## Finding the share of In replaced by Al that gives In6SbAs3P2 (Cm) a chosen mean nearest-neighbour distance

Below, the share of In replaced by Al is varied for In6SbAs3P2 (Cm) until its mean nearest-neighbour distance lies within 0.002 Å of 2.446 Å. The calculations were done in VASP 6.6.1 with PBEsol. Keep in mind that runs exist for 0, 16.7, 66.7, 83.3 and 100 % only.

A first calculation at 0 % yields 2.598 Å. With the first run at the edge of the range and its value too high, there is just one direction left. We continue with 16.7 % and obtain 2.558 Å. A straight line through the two latest points meets the target at roughly 63 %, so the next run is at the nearest available setting, 66.7 %. It yields 2.450 Å. We are closer but not yet there, so the next run goes further, to 83.3 %, and gives 2.441 Å. No setting reaches the target. The neighbouring settings 66.7 % and 83.3 % give results on either side of 2.446 Å, but neither is within the tolerance. The closer one is 66.7 %, with 2.450 Å. A straight line between the two results reaches 2.446 Å at about 74 %.